### Co2Ir (I4/mmm): pressure required for a target mean nearest-neighbour distance

Calculations with CHGNet 0.3.0 in the chgnet package serve to find the pressure at which the mean nearest-neighbour distance of Co2Ir (I4/mmm) equals 2.4489 Å within 0.0020 Å. No settings other than 0, 2.5, 5 and 10 GPa were accessible to the calculations.

At 0 GPa, the first run yields 2.4969 Å. Since pressure usually brings the atoms closer together and the present value is too high, 5 GPa is the natural next setting. It yields 2.4692 Å. A linear estimate from the last two runs puts the target near 8.7 GPa. The closest setting available is 10 GPa, which gives 2.4482 Å. The search thus ends after three runs, the target of 2.4489 Å being met within the tolerance.

All runs are collected in the table below, in chronological order.

| pressure (GPa) | mean nearest-neighbour distance (Å) |
|---|---|
| 0 | 2.4969 |
| 5 | 2.4692 |
| 10 | 2.4482 |